For Si7SnC8 (P3m1), we search for the strain along [11-20] under uniaxial stress that gives a density of 3.68 g/cm³ within 0.01 g/cm³. The runs use GFN1-xTB in tblite. Calculations are available only at -3, -1.5, 0, +1.5 and +3 %.

Run one uses 0 % and gives 3.71 g/cm³. Because stretching a crystal usually lowers its density, a result that is too high points to +3 %. That setting gives 3.65 g/cm³.

Drawing a straight line through the last two results points to about +1.5 %. At the nearest setting, +1.5 %, the result is 3.68 g/cm³. The result lies within the tolerance. The search ends after three runs.